At what biaxial strain in the (100) plane does the volume per atom of GaCuW2O8 (C2/c) reach 10.579 Å³, within 0.020 Å³? Calculations with r2SCAN in VASP are used to answer this. The available runs are limited to the settings -2, -1, 0, +1 and +2 %.

At 0 %, the starting point, the result is 10.784 Å³.

It is known that stretching a crystal usually gives it more volume. With the current value too high, the appropriate next setting is therefore -2 %, giving 10.572 Å³. That result lies within the tolerance, and the search is complete.